### Crystals of space group R3m: search by band gap

Among 12 crystals of space group R3m, we look for a band gap of 0.45 eV, within 0.10 eV. One candidate at a time, mBJ calculations in VASP give the band gap. The crystal structures used here are relaxed beforehand with PBEsol.

We start from the mean atomic mass, already known for all candidates:

```
candidate	mean atomic mass (u)
B2SbAs	54.58
MgZn3O4	35.56
Cd4HgSe4S	99.82
AlBAsN	31.68
ZrSiC2	35.83
ScAgO2	46.21
ScGaN2	35.67
ScBN2	20.95
SnPbTeS	121.39
ScZn3InO6	41.08
Si4GeSn3C8	39.82
ScAlN2	24.99
```

For crystals of space group R3m, earlier results link a higher mean atomic mass to a smaller band gap in most cases, and we pick candidates accordingly.

The first candidate is ScZn3InO6, and its band gap comes out as 3.01 eV.

Since the value is too high, we try Cd4HgSe4S, which has a higher mean atomic mass (99.82 u). It gives 1.26 eV.

The result is too high. Next comes SnPbTeS, whose mean atomic mass is higher at 121.39 u, and it yields 0.48 eV.

This is the crystal we look for, and no further candidates are needed.